A search of point defects in crystals that contain tin for a specified change in volume per atom

From 11 point defects in crystals that contain tin, a crystal is to be identified whose change in volume per atom is 0.8 %, within 0.1 %. The change in volume per atom is obtained one candidate at a time from PBE+D3(BJ) calculations in VASP 6.6.1. Earlier calculations provide the distance to the site's neighbours for every candidate, as shown below.

| candidate | crystal structure | defect | mean distance to neighbours (Å) |
|---|---|---|---|
| ZrTiSn2S8 | P3m1 | Ga-doped, cell of 36 atoms | 2.4731 |
| ZrSnSe3S | Cm | Hf-doped, cell of 36 atoms | 2.6301 |
| TiSn3SeS7 | P3m1 | Bi-doped, cell of 36 atoms | 2.7113 |
| Ti2Sn2SeS7 | P3m1 | Al-doped, cell of 36 atoms | 2.4197 |
| Sn4Se5S3 | Pm | As-doped, cell of 24 atoms | 2.7548 |
| TiSn3Se4S4 | P3m1 | Al-doped, cell of 36 atoms | 2.5601 |
| ReSnS4 | P-6m2 | Cl-doped, cell of 24 atoms | 2.6830 |
| SnS2 | CdI2 type | Bi-doped, −2.4% biaxial strain in the (0001) plane, cell of 27 atoms | 2.6794 |
| TaSnSe2S2 | P3m1 | 12.5% Cl | 2.7239 |
| TiSnSeS3 | P3m1 | Nb-doped, cell of 24 atoms | 2.4750 |
| GeSn4Se5S5 | P3m1 | 6.67% Cl | 2.7842 |

The choice is guided by earlier results for point defects in crystals that contain tin: where the distance to the site's neighbours is larger, the change in volume per atom is mostly larger as well.

The first crystal calculated is Nb-doped TiSnSeS3, with a result of -1.1 %. Since the value is too low, a candidate with a larger distance to the site's neighbours is chosen, namely Hf-doped ZrSnSe3S (2.6301 Å). The calculation gives 0.0 %. The last two results suggest, by a linear estimate, a distance to the site's neighbours of about 2.7429 Å. As-doped Sn4Se5S3 is closest among those left, at 2.7548 Å. It yields -2.2 %. The value for As-doped Sn4Se5S3 departs from the target, contrary to expectation from the distance to the site's neighbours. Other factors evidently play a part. The search proceeds. As the value falls short of the target, the next candidate should have a larger distance to the site's neighbours. This is GeSn4Se5S5 with 6.67% Cl, at 2.7842 Å, which gives 0.8 %. The search is thus complete: this crystal meets the requirement within the tolerance.